### Which volume per atom gives Mo (diamond) the pressure we want

So for Mo (diamond), we're looking for the volume per atom where the pressure comes out at 13 GPa, within 1 GPa. The runs are LDA, done in the unnamed code. The choices are 19.87, 21.598, 22.462 and 24.19 Å³. Those are the only settings we can run.

Start with 22.462 Å³. It comes out at −4 GPa.

So far the value is too low. We know that a smaller volume means a higher pressure. So the next setting is 21.598 Å³. It gives 0 GPa.

The straight line through the last two results reaches the target near 18.79 Å³. So next is 19.87 Å³, the closest we have. That gives 12 GPa.

This one is within the tolerance. So we are finished. It took three runs.

Here is the full list of runs, in the order they were done.

| volume per atom (Å³) | pressure (GPa) |
|---|---|
| 22.462 | −4 |
| 21.598 | 0 |
| 19.87 | 12 |